## Picking from crystals that contain gallium the crystal closest to a target minimum direct gap

Target: a minimum direct gap of 0.44 eV, give or take 0.10 eV. Candidates: 9 crystals that contain gallium. Method: PBEsol in the unnamed plane-wave code, one crystal per run. Here is the volume per atom of each candidate, known from earlier calculations:

| candidate | structure | volume per atom (Å³) |
|---|---|---|
| GaCuSe2 | chalcopyrite | 21.47 |
| Ga2O3 | Cc | 13.35 |
| GaAs | zinc blende | 22.65 |
| GaP | zinc blende | 20.11 |
| GaN | zinc blende | 11.38 |
| Ga2S3 | Cc | 21.34 |
| GaN | rock salt | 9.39 |
| GaAs | Pm-3n | 28.37 |
| Ga2O3 | corundum | 9.71 |

Among crystals that contain gallium, a larger volume per atom has mostly gone with a smaller minimum direct gap in earlier results, so the search uses that.

GaAs (Pm-3n) first. Its minimum direct gap is 0.28 eV. The value falls short. A smaller volume per atom should help, so GaAs (zinc blende), at 22.65 Å³. It gives 0.42 eV. GaAs (zinc blende): 0.42 eV, on target. In total, two runs.